Candidates from crystals of space group P31m with a target band gap

Which of 14 crystals of space group P31m has a band gap of 0.6 eV, within 0.1 eV? The band gap is calculated for one candidate at a time with LDA in GPAW 26.7.0. Geometries were taken from a prior relaxation with PBEsol.

Known values of mean atomic mass for the candidates:

```
candidate    mean atomic mass (u)
Al2Ga3InN6                     38
Sn3TeSe5                       98
Cd6TeSe3S2                     92
Al5GaP6                        33
Al5InAs6                       58
Sc2AlGa3P5N                    41
Mg2Zn3CdS6                     46
Sc2AlGa3P6                     43
Pd3TeSe5                       94
Ga3B3As5N                      53
Ga5InN6                        46
Sc2AlGa3N6                     34
Ca6As3Br2Cl                    55
Ca6As3BrCl2                    51
```

For crystals of space group P31m, previous results link a higher mean atomic mass to a smaller band gap in most cases, which informs the next choice. First calculated: Al5InAs6, at 1.4 eV. The value is above the target, so Cd6TeSe3S2 comes next. Its mean atomic mass, 92 u, is higher, and its result is 0.6 eV. It matches the target of 0.6 eV. Search complete after two runs.